# Which of the crystals that contain silicon has the target maximum zone-centre phonon frequency without LO shift?

Which of 12 crystals that contain silicon has a maximum zone-centre phonon frequency without LO shift of 896.41 cm⁻¹, within 10.00 cm⁻¹? We calculate the maximum zone-centre phonon frequency without LO shift one candidate at a time with PET-OMAD-S in UPET.

The table below lists the mean nearest-neighbour distance for each candidate, taken from earlier calculations.

| candidate | mean nearest-neighbour distance (Å) |
|---|---|
| Zn3In2Si3N8 (Pm) | 1.8450 |
| CaRh2Si2 (I4/mmm) | 2.5197 |
| NbVSi (P3m1) | 2.4527 |
| TiTaSiGe (Pmmm) | 2.5730 |
| PtW2Si3 (Cm) | 2.5657 |
| TiPtSi2 (Pmn2_1) | 2.4989 |
| Hf2Si2PBr (P4mm) | 2.6454 |
| Y4Pd4SiBi (P4/m) | 2.7944 |
| CrSi2 (P6_422) | 2.4538 |
| HfSi5Ge5C (Cm) | 2.2423 |
| CaSiAsP (I2_12_12_1) | 2.4215 |
| Si3Ge4Sn2C (Imm2) | 2.3518 |

For crystals that contain silicon, earlier calculations suggest that the mean nearest-neighbour distance and the maximum zone-centre phonon frequency without LO shift tend to move in opposite directions: a larger mean nearest-neighbour distance mostly means a lower maximum zone-centre phonon frequency without LO shift. That guides which candidate to try.

1. We start with TiPtSi2, which gives a maximum zone-centre phonon frequency without LO shift of 383.46 cm⁻¹.
2. Below the target. Zn3In2Si3N8 has a smaller mean nearest-neighbour distance, 1.8450 Å, and gives 901.64 cm⁻¹.

This is the crystal we were looking for, so the search stops here.